Target: a band gap of 3.7 eV (within 0.1 eV) among 16 crystals that contain selenium. Candidates are calculated one at a time with HSE06 using VASP. The crystal structures were relaxed beforehand with PBE. The mean atomic mass is already known for each candidate:

```
candidate,structure,mean atomic mass (u)
ZnCdSeS,I2_12_12_1,72.21
Mg3Sn3Se2S4,P2/m,59.60
HfSe2,P4_2/nmc,112.14
Cr2TeSe,P-3m1,77.64
LaAgSeO,P3m1,85.44
Cd5HgTe2SeS3,Pm,99.42
Sc3BiTe4Se2,Pm,101.22
Zn2Cd6Se5S3,Cm,81.02
Mg2SeS,Ima2,39.91
Be3HgSeS3,P3m1,50.35
Bi8Te3Se3,C2/m,163.68
Na2SeO4,Fddd,26.99
Rb2Pd3Se4,Fddd,89.56
Mg2SeS,F-43m,39.91
Cd3SnSe2S2,P3m1,84.75
Na2OsSe4,P-62m,78.87
```

Earlier results for crystals that contain selenium show that those with a higher mean atomic mass mostly have a smaller band gap. This trend guides the choice of candidates, and it applies only to crystals that contain selenium.

1. Na2OsSe4 comes first and gives 0.0 eV.
2. This is too low, so a crystal with a lower mean atomic mass is next: Na2SeO4, with 26.99 u. It gives 5.3 eV.
3. The result exceeds the target. Next is Mg3Sn3Se2S4, whose mean atomic mass is higher at 59.60 u, and it gives 0.0 eV.
4. Below target, so a lower mean atomic mass is needed. Mg2SeS (Ima2), at 39.91 u, gives 3.7 eV.

This crystal is the one sought, and the search ends after four runs.